### Finding the strain along [111] under uniaxial stress that gives InAs (zinc blende) the wanted transverse strain

The goal is a transverse strain of 0.32 % for InAs (zinc blende), with a tolerance of 0.04 %, and the setting we vary is the strain along [111] under uniaxial stress. Each run is an LDA calculation in VASP. The set of possible runs is limited to -1.5, -0.75, +0.75 and +1.5 %.

The first run, at −0.75 %, gives 0.20 %.

The value so far is too low. We know that a crystal that is stretched in one direction usually shrinks across it, so the next setting should lie on the side that corrects this. That points to −1.5 %, which gives 0.39 %.

Neither −1.5 % nor −0.75 % gives a result within the tolerance of the goal, even though 0.32 % lies between them and they are neighbours. The closer one is −1.5 %, which gives 0.39 %. Interpolating linearly between the two results, we would expect to reach the target at about −1.22 %.